Which of 9 titanium-doped crystals that contain tellurium has a change in volume per atom of −1.5 %, within 0.1 %? To answer this, r2SCAN+rVV10 calculations are run in the unnamed code on one candidate after another.

The following table collects the distance to the site's neighbours of every candidate, taken from earlier calculations.

| candidate | crystal structure | defect | mean distance to neighbours (Å) |
|---|---|---|---|
| Ge2Sb2Te5 | P-3m1 | Ti-doped, cell of 36 atoms | 2.82 |
| GeSb4Te6S | P-3m1 | Ti-doped, cell of 48 atoms | 2.87 |
| GaInTe2 | I4/mcm | Ti-doped, cell of 32 atoms | 2.63 |
| GeBi2Te4 | R-3m | Ti-doped, cell of 28 atoms | 2.89 |
| PbTe | rock salt | Ti-doped, cell of 32 atoms | 3.03 |
| MoTe2 | P6_3/mmc | Ti-doped, cell of 24 atoms | 2.72 |
| Mg2AlAgTe4 | I-42m | Ti-doped, cell of 40 atoms | 2.69 |
| MgTe | wurtzite | Ti-doped, cell of 48 atoms | 2.80 |
| Mo3Te4 | R-3 | Ti-doped, cell of 28 atoms | 2.86 |

The choice was guided by a trend seen in earlier results for titanium-doped crystals that contain tellurium, namely that a larger distance to the site's neighbours mostly comes with a smaller change in volume per atom.

The search begins with Ti-doped MgTe, for which the calculation gives 0.1 %. Since the result lies above the target, the next candidate should have a larger distance to the site's neighbours. This is Ti-doped GeBi2Te4, with 2.89 Å, and its calculation gives −1.5 %. With this result the search is complete: this crystal is the one that was looked for, and it took two runs to find it.